### Finding the biaxial strain in the (0001) plane that gives Al2O3 (R-3) a target volume per atom

We look for the biaxial strain in the (0001) plane that brings the volume per atom of Al2O3 (R-3) to 8.760 Å³, allowing a deviation of 0.030 Å³. Each run uses PBE in VASP. We are restricted to runs at -4.5, -3, -1.5 and 0 %.

At -1.5 %, the first calculation gives 8.991 Å³. The value so far is too high. Since stretching a crystal usually gives it more volume, the next setting to try is -3 %, which gives 8.776 Å³. This is within the tolerance of the target, so the search ends here.